Here we want to know what biaxial strain in the (0001) plane brings the band gap of SrSnB2O6 (R-3) to 3.545 eV, within a tolerance of 0.010 eV. Each step is a calculation with PBE using ABINIT 10.8.3. In this tutorial, the only settings we can run are 0, +1, +2 and +3 %.

As a first run, we take 0 %. This gives 3.602 eV.

The first run already used a setting at the end of the range, and its value came out too high. That leaves only the settings on one side of it, so the next run uses +2 %. It gives 3.465 eV.

A straight line through the last two runs reaches the target at about +0.8 %. The nearest available setting is +1 %, which gives 3.542 eV.

That is within the tolerance of the target, so the search is finished.